Which of 9 crystals that contain germanium has a band gap of 3.34 eV, within 0.05 eV? The band gap is calculated with PBE+D3(BJ) in CP2K, one candidate at a time. The crystal structures were relaxed beforehand with LDA.

The following table lists the mean atomic mass of each candidate, which is already available.

```
candidate,structure,mean atomic mass (u)
Ge3N4,Fd-3m,39.13
Zn4Si3GeN8,P1,33.15
Ge2SiN4,Pm,32.77
Zn4SiGe3N8,P1,38.72
Ge2SiN4,P2_1/m,32.77
ZnGeN2,Pna2_1,41.51
SiGeN2O,Cc,28.95
GeSn2C,R3m,80.52
Zn2SiGeN4,Pc,35.94
```

Earlier results for crystals that contain germanium show that those with a higher mean atomic mass mostly have a smaller band gap. This trend guides the choice of candidates. Starting with ZnGeN2, the result is 2.12 eV. Below the target, the search moves to a lower mean atomic mass and takes SiGeN2O (28.95 u). This gives 4.00 eV. A linear estimate from the last two results places the target near a mean atomic mass of 33.36 u. The closest remaining candidate is Zn4Si3GeN8, at 33.15 u, with 3.32 eV. This result lies within the tolerance, so this crystal is the one looked for.